Tuning the band gap of AlIn3P4 (P-43m) by biaxial strain in the (001) plane

This page records a search for the biaxial strain in the (001) plane that brings the band gap of AlIn3P4 (P-43m) to 1.413 eV (tolerance 0.020 eV), using r2SCAN as implemented in the unnamed plane-wave code. Results can be obtained at -2.4, -1.2, 0, +1.2 and +2.4 %, but not at intermediate or further settings.

The value obtained at 0 %, the starting point, is 1.687 eV. As the value exceeds the target and the direction is not yet known, the next run is placed at -2.4 %. It gives 1.754 eV.

The previous step increased the distance from the target. A run on the other side, at +2.4 %, gives 1.408 eV. The tolerance is satisfied with this run, which concludes the search after three runs. If the results are interpolated, the exact value of 1.413 eV is expected at about +2.36 %.